# Crystals that contain gallium screened for a prescribed band gap

A band gap of 0.6 eV, within 0.1 eV, is the target of this search among 10 crystals that contain gallium. For each candidate, the band gap is obtained from a separate PBE+D3(BJ) calculation in the unnamed plane-wave code. Below, each candidate is listed with its formation energy from earlier calculations.

```
candidate            formation energy (eV/atom)
Ga3InSe2S2 (P3m1)                         -0.60
GaInS2 (P6_3mc)                           -0.63
Ga2CdBi2 (Cmmm)                            0.15
Ga2Au2Se3S (P3m1)                         -0.11
Al2Ga4Tl6Se9S3 (Cm)                       -0.34
AlGaIn2TeSe3 (Cm)                         -0.46
Ga2In2Te3S (R3m)                          -0.28
GaInSe2 (R3m)                             -0.50
Ga3In3Te4Se2 (Cm)                         -0.34
Ga4GeTe8 (C2/m)                           -0.07
```

Among crystals that contain gallium, earlier results show that the band gap is mostly smaller where the formation energy is higher. The candidates are chosen with this in mind.

For Ga4GeTe8, the first candidate, the calculated band gap is 0.0 eV.

The last result falls short of the target. A candidate with a lower formation energy is therefore calculated: AlGaIn2TeSe3 (-0.46 eV/atom), which yields 0.7 eV.

The target is thereby met within the tolerance, and this crystal is taken as the one looked for.